At what biaxial strain in the (001) plane does the volume per atom of Zr2Zn5Pd5 (Cm) reach 16.21 Å³, within 0.02 Å³? We answer this with PBE calculations in VASP 6.6.1. Runs are limited to -1.6, -0.8, 0 and +0.8 %, and no intermediate settings are available.

The initial calculation at 0 % yields 16.47 Å³. So far the value is too high. It is known that stretching a crystal usually gives it more volume. The search therefore moves to -0.8 %, which gives 16.35 Å³.

From the last two runs, a linear estimate puts the target at roughly -1.73 %. The run at -1.6 %, the nearest available setting, gives 16.22 Å³. The deviation from the target is now within the tolerance. In all, three runs were made.